The question is which biaxial strain in the (001) plane brings the in-plane stress of Ga2AsP (Pmn2_1) to -1.99 GPa, within 0.30 GPa. Each run uses PET-OMat-S in UPET. Only the settings -2, -1, +1 and +2 % are available for runs.

The first run, at -2 %, gives -2.46 GPa. It is known that more stretching needs more tensile stress. With the current value too low, the next setting is +1 %, giving 1.08 GPa. The results at -2 % and +1 % bracket the target. At -1 %, between them, the result is -1.18 GPa. No available setting hits -1.99 GPa. The results for the neighbours -2 % and -1 % bracket it without either falling within tolerance. The best is -2 % at -2.46 GPa. Linear interpolation estimates about -1.6 %.